Task: find which of 12 crystals that contain silicon has a minimum direct gap of 3.606 eV, within 0.100 eV. The minimum direct gap is calculated for one candidate at a time, with LAK in VASP 6.6.1. Before these calculations, the structures were relaxed with PBE. The mean atomic mass of each candidate is already known:

| candidate | structure | mean atomic mass (u) |
|---|---|---|
| ZrSi4C5 | R3m | 26.36 |
| Cd4SiSnO8 | F-43m | 51.74 |
| HfTiSi2O8 | Pm | 34.21 |
| Si3Ge3N8 | P-6 | 29.59 |
| SiGe3 | P6_3mc | 61.49 |
| FeSi | P2_13 | 41.97 |
| SnSiO4 | P2_1 | 35.13 |
| Ge2SiN4 | P2_1/m | 32.77 |
| Si3Sn2C5 | P3m1 | 38.17 |
| Si2GeN4 | Pm | 26.40 |
| ZrSi2GeN4O2 | P1 | 30.80 |
| Si3Pb3N8 | R-3m | 58.42 |

Guide for the choice: among crystals that contain silicon, a higher mean atomic mass has mostly come with a smaller minimum direct gap in earlier results. We start with Si3Sn2C5. Result: 2.538 eV. The result is below target. We move to a lower mean atomic mass and pick Si3Ge3N8 (29.59 u). Result: 3.795 eV. A linear estimate puts the target at about 30.88 u in mean atomic mass. The nearest candidate left is ZrSi2GeN4O2, with 30.80 u. Result: 4.046 eV. The result for ZrSi2GeN4O2 moved away from the target, against the rule of thumb. The mean atomic mass does not decide alone. The search continues. To bring the value down, the search moves to a higher mean atomic mass and takes HfTiSi2O8 (34.21 u), which gives 2.347 eV. By a straight line through the last two results, the target lies near 31.68 u in mean atomic mass. Ge2SiN4 is closest at 32.77 u. It gives 3.616 eV. This is the crystal in question, and the search is done.